**Target volume per atom of SiC (zinc blende): scan over biaxial strain in the (111) plane**

The aim was to find the biaxial strain in the (111) plane at which the volume per atom of SiC (zinc blende) reached 10.36 Å³, within 0.02 Å³. This was answered with PBE calculations in Quantum ESPRESSO. No runs were possible between or beyond the listed settings, which were -1.5, -1, -0.5 and 0 %.

The first run, at 0 %, gave 10.49 Å³.

So far the value had been too high. It is known that stretching a crystal usually gives it more volume. On that basis -0.5 % was chosen next, and it gave 10.39 Å³.

The right way, but not far enough: a run at -1 %, further along, gave 10.30 Å³.

Neither -1 % nor -0.5 %, adjacent among the available settings, gave a result within the tolerance, although 10.36 Å³ lay between their results. Interpolating linearly between the two suggested about -0.67 %. The better result came from -0.5 %, with 10.39 Å³.